The goal is a maximum zone-centre phonon frequency without LO shift of 535.79 cm⁻¹, within 10.00 cm⁻¹, among 8 crystals of the WC type. The candidates are calculated one by one with r2SCAN in VASP. From previous calculations we already know the mean nearest-neighbour distance of each candidate. These values are listed here.

```
candidate  mean nearest-neighbour distance (Å)
AgRu                                      2.71
NbC                                       2.27
MoP                                       2.45
CoAg                                      2.68
TaAl                                      2.86
NbN                                       2.25
VN                                        2.06
TaN                                       2.23
```

Since earlier results for crystals of the WC type show that those with a larger mean nearest-neighbour distance mostly have a lower maximum zone-centre phonon frequency without LO shift, we let the mean nearest-neighbour distance guide which candidate comes next.

For NbC, the first candidate, the calculation yields 499.86 cm⁻¹. Below target. The next choice is TaN, with a smaller mean nearest-neighbour distance of 2.23 Å. Its result is 541.47 cm⁻¹. This is the crystal we were looking for, so the search ends here, after two runs.